The goal is a crystal with a formation energy of -0.224 eV/atom. A deviation of up to 0.020 eV/atom is accepted. There are 12 crystals of space group P-3m1 that contain cobalt to choose from. We calculate them one by one with r2SCAN in the unnamed code. For all candidates, the mean atomic mass is known in advance. It is given below.

| candidate | mean atomic mass (u) |
|---|---|
| Co2IrSi6 | 53.2 |
| CoNi3Cu2Sn6 | 89.5 |
| Co2RuSi6 | 43.0 |
| AlGa2Co2 | 56.9 |
| CoCuSn2 | 90.0 |
| Co2PdSi6 | 43.6 |
| AlCo2Si2 | 40.2 |
| CoCu2Au3Sn6 | 124.1 |
| AlCo2 | 48.3 |
| Co2PtSi6 | 53.5 |
| CoAuSn2 | 123.3 |
| AlCo2Ge2 | 58.0 |

Earlier results for crystals of space group P-3m1 that contain cobalt show that those with a higher mean atomic mass mostly have a higher formation energy. This guides the choice of candidate. We start with AlCo2Si2. The calculated formation energy is -0.465 eV/atom. The result is too low. We turn to a higher mean atomic mass and choose CoNi3Cu2Sn6 (89.5 u). It yields -0.082 eV/atom. The value exceeds the target. A lower mean atomic mass is called for. AlCo2Ge2 has 58.0 u and gives -0.188 eV/atom. A straight line through the last two results puts the target at a mean atomic mass of about 47.3 u. Of the crystals left, AlCo2 comes nearest, with 48.3 u. It gives -0.345 eV/atom. By a straight line through the last two results, the target needs a mean atomic mass of about 55.8 u. We pick AlGa2Co2, whose mean atomic mass of 56.9 u is closest. It gives -0.235 eV/atom. The crystal matches the target within the tolerance. The search ends.